The question was at which strain along [100] under uniaxial stress the uniaxial stress of NiAuSn (I4/mmm) reaches -1.4 GPa, within 0.2 GPa. We answered it with r2SCAN calculations in the unnamed plane-wave code. The possible settings were -1.5, -0.75, +0.75 and +1.5 %, and runs were restricted to these.

At +1.5 %, the first calculation gave 1.5 GPa. Because more stretching needs more tensile stress and the last result was too high, the next setting followed directly: -0.75 %. Its run gave -0.8 GPa.

A linear estimate from the last two runs gave about -1.34 %. At -1.5 %, the nearest available setting, the result was -1.5 GPa. This was within the tolerance, so the search ended after three runs.